The formation energy of crystals of space group F-43m compared with a target value

Using BLYP in SIESTA, we calculate the formation energy of 11 crystals of space group F-43m one by one until one reaches −3.275 eV/atom, within 0.100 eV/atom. Earlier calculations give the volume per atom for every candidate, as listed below.

| candidate | volume per atom (Å³) |
|---|---|
| TiAlCuIr | 14.795 |
| TiAlNiCu | 13.705 |
| TiSiO4 | 21.455 |
| MgZrInIr | 19.070 |
| MgZrAlIr | 17.457 |
| CsRbVF6 | 20.470 |
| ZnIn4CuO8 | 13.954 |
| CsRbGeF6 | 20.612 |
| MgZnIn4O8 | 13.941 |
| ZnIn4CdO8 | 14.602 |
| CsRbSiF6 | 19.455 |

To choose among the candidates, we use what earlier results for crystals of space group F-43m show: a larger volume per atom mostly comes with a lower formation energy. The first candidate is ZnIn4CdO8, with a formation energy of −1.525 eV/atom. Since the result lies above the target, we turn to a crystal with a larger volume per atom. This is CsRbSiF6, at 19.455 Å³, and it gives −3.248 eV/atom. That is within the tolerance of the target, and this crystal is the one we wanted.